**Target formation energy within crystals that contain zinc**

Goal: find which of 11 crystals that contain zinc has a formation energy of −1.9200 eV/atom, within 0.0800 eV/atom. We calculate the formation energy one candidate at a time with MACE-MPA-0 in MACE. The table below gives the mean nearest-neighbour distance of each candidate, taken from earlier calculations.

| candidate | structure | mean nearest-neighbour distance (Å) |
|---|---|---|
| Zn2BeHg2O5 | C2/m | 1.926 |
| V2Zn5Al | C222 | 2.645 |
| Mg3Zn4O7 | Cm | 1.993 |
| MgZn4Cd3O8 | P3m1 | 2.030 |
| Mg5Zn2O7 | C2/m | 2.118 |
| ZnAg | CsCl type | 2.755 |
| Zn3SiO5 | P4/nmm | 1.812 |
| ZnIn4CuO8 | F-43m | 2.098 |
| V4ZnPbC2 | P-6m2 | 2.244 |
| ZnPb3Se2S2 | Cm | 2.612 |
| Zn2PBr | R-3m | 2.601 |

For crystals that contain zinc, past results show mean nearest-neighbour distance and formation energy mostly rising together: a larger mean nearest-neighbour distance, a higher formation energy. That steers the search.

First candidate: ZnPb3Se2S2, with a formation energy of −0.4885 eV/atom.

Too high, so we chose ZnIn4CuO8, with a smaller mean nearest-neighbour distance of 2.098 Å. It gives −1.5023 eV/atom.

The linear estimate points to a mean nearest-neighbour distance of about 1.886 Å. Closest among the rest is Zn2BeHg2O5, with 1.926 Å. Result: −1.0614 eV/atom.

That went the wrong way for Zn2BeHg2O5. Mean nearest-neighbour distance clearly isn't the whole story, but the search goes on. Since the value exceeds the target, the next candidate is Zn3SiO5, whose mean nearest-neighbour distance is smaller at 1.812 Å. Its result is −1.9404 eV/atom.

So this crystal is the one the search was after. Done after four runs.